Crystals of space group I-4 screened for a target static permittivity

Which of 13 crystals of space group I-4 has a static permittivity of 4, within 1? We calculate the static permittivity for one candidate at a time. Each run uses PBEsol in the unnamed code. Earlier calculations give the band gap of every candidate. These values are listed below.

```
candidate  band gap (eV)
HfGe2SnO8          2.383
LaYV2O8            2.813
Na2GaInS4          2.229
Si4SnC5            1.543
Al4GaP5            1.461
BeTeO4             2.780
K2GaInS4           2.179
Lu2VBiO8           1.595
Al4GaAs5           1.347
GaPO4              4.794
BPO4               7.330
Li2GaInS4          2.529
Na2CuPS4           2.070
```

Among crystals of space group I-4, a larger band gap mostly goes with a lower static permittivity. This is known from earlier results. It guides the choice of candidates.

1. We begin with HfGe2SnO8, which gives 18.
2. We are above the target. Next is GaPO4, with a larger band gap of 4.794 eV. Its result is 5.

The result is close enough to the target. This crystal is the answer.